### Looking through single layers that contain sulfur for a set value of electron affinity

Among 11 single layers that contain sulfur, we look for one with an electron affinity of 5.19 eV, to within 0.06 eV. Each candidate is calculated in turn, with LDA in GPAW. The geometries come from an earlier relaxation with r2SCAN+D3(BJ). We start from known values. Earlier calculations give the following band gaps:

| candidate | band gap (eV) |
|---|---|
| HfSnS4 | 0.2 |
| SrBiS2F | 0.7 |
| Hf3Se5S | 0.6 |
| ZrHf2Se4S2 | 0.7 |
| Cu2WS4 | 1.6 |
| Zr2Se3S | 0.4 |
| HfTiSe2S2 | 0.0 |
| ZrHfSe3S | 0.5 |
| ZrSn3S8 | 0.6 |
| HfS3 | 0.9 |
| PtSnSe2S2 | 1.1 |

For single layers that contain sulfur, earlier results suggest a simple rule: a larger band gap mostly means a smaller electron affinity. We follow it here.

The first candidate is Zr2Se3S, and its electron affinity comes out as 5.50 eV. That is too high, so next we take a crystal with a larger band gap: Hf3Se5S, whose band gap is 0.6 eV. It gives 5.25 eV. Close enough to 5.19 eV. This crystal is the one we were after.